The question is which of 13 crystals that contain antimony has a density of 3.02 g/cm³, within 0.20 g/cm³. I calculate the density for one candidate at a time with PET-OMat-S in UPET 0.3.1. Known beforehand is the mean atomic mass of each candidate, as listed here:

| candidate | mean atomic mass (u) |
|---|---|
| Ga4Sb3P (Amm2) | 84.4 |
| Al2Ga3SbAs4 (R3m) | 68.5 |
| In3SbAsP (Imm2) | 95.4 |
| NaFe2Sb2 (I4/mmm) | 75.6 |
| MnCrSb2 (P-3m1) | 87.6 |
| SrCaCu2Sb2 (P-3m1) | 83.1 |
| KNa2Sb (Heusler) | 51.7 |
| Zr3TiCo4Sb4 (P-43m) | 87.0 |
| Si3Sb4 (I-43d) | 81.6 |
| AlGaSbAs (R3m) | 73.3 |
| Mg2SbCl (P3m1) | 51.5 |
| Cu2Au2SnSb (I4mm) | 126.9 |
| Mg2CdCu3Sb4 (P-42m) | 83.9 |

Among crystals that contain antimony, a higher mean atomic mass has mostly gone with a higher density in earlier results. I let this guide my choice.

I start with MnCrSb2. Its density comes out as 7.10 g/cm³. Since the result exceeds the target, I choose Mg2SbCl, with a lower mean atomic mass of 51.5 u. It yields 3.06 g/cm³. With this crystal the target is met, and I end the search after two runs.